### Adjusting the biaxial strain in the (11-20) plane to obtain a given minimum optical phonon frequency in Al2AsP (P3m1)

The aim here is to find the biaxial strain in the (11-20) plane that gives Al2AsP (P3m1) a minimum optical phonon frequency of 74 cm⁻¹ within 1 cm⁻¹. All calculations were done with PBEsol in VASP. Only -2.4, -1.2, 0, +1.2 and +2.4 % can be used as settings.

I started at 0 %, which gives 83 cm⁻¹.
This is above the target, and a single run does not show which way to go, so I made a second run at -1.2 %. It gives 78 cm⁻¹.
A linear estimate from the last two points gives about -2.2 %, so I chose the nearest available setting, -2.4 %. This yields 74 cm⁻¹.
That is close enough to the target of 74 cm⁻¹, and no further runs were needed.